### Tuning the transverse speed of sound of ZnO (zinc blende) by share of Zn replaced by Cd

Search for the share of Zn replaced by Cd that brings the transverse speed of sound of ZnO (zinc blende) to 2.5 km/s, within 0.1 km/s, using SevenNet-0 calculations in SevenNet 0.13.0. Possible settings for the runs: 0, 25, 50 and 75 % only.

Run 1, at 50 %, gives 2.1 km/s. Since the value is too low and one run cannot show the trend, a run at 75 % follows. It gives 2.0 km/s. Reversed direction after a step the wrong way. The run at 25 % gives 2.3 km/s. Not there yet, though the trend is right. The run at 0 % gives 2.6 km/s. Inside the tolerance, so search finished. Total: four runs. The runs, interpolated, would give exactly 2.5 km/s at about 8.3 %.